Which of 12 crystals that contain nitrogen has a minimum direct gap of 2.30 eV, within 0.09 eV? We calculate the minimum direct gap for one candidate at a time with LDA in VASP. These calculations start from structures relaxed with PBE.

Below, the candidates are listed with their known mean atomic mass.

| candidate | mean atomic mass (u) |
|---|---|
| SiGeN2O (Cm) | 28.95 |
| Hf3N4 (Fd-3m) | 84.50 |
| YScAlInN4 (Cm) | 41.46 |
| TaNbN2 (C2) | 75.47 |
| Sc2AlInN4 (I-4m2) | 35.97 |
| Zr3Si3N8 (R3) | 33.57 |
| YScAlN3 (C2/m) | 33.81 |
| ZrSiN2O (Cm) | 32.66 |
| GaInN2 (R-3m) | 53.14 |
| ScGaInN3 (I4mm) | 45.25 |
| ScIn5N6 (Pmm2) | 58.59 |
| Zr3N4 (Fd-3m) | 47.10 |

Earlier results for crystals that contain nitrogen suggest a rule. Those with a higher mean atomic mass mostly show a smaller minimum direct gap, and this steers the choice.

1. First we calculate SiGeN2O: the minimum direct gap is 3.29 eV.
2. The result exceeds the target. We pick a crystal with a higher mean atomic mass, Zr3N4 at 47.10 u, and obtain 0.67 eV.
3. Drawing a straight line through the last two results gives a mean atomic mass of about 35.81 u for the target. Next, then, is Sc2AlInN4 (35.97 u), with 1.46 eV.
4. The result falls short of the target. We pick a crystal with a lower mean atomic mass, ZrSiN2O at 32.66 u, and obtain 2.62 eV.
5. The value is too high. YScAlN3, with a higher mean atomic mass of 33.81 u, comes next and gives 1.16 eV.
6. This is too low, so the next candidate has a lower mean atomic mass: Zr3Si3N8, with 33.57 u. It gives 2.33 eV.

The search ends with this crystal, which meets the target after six runs.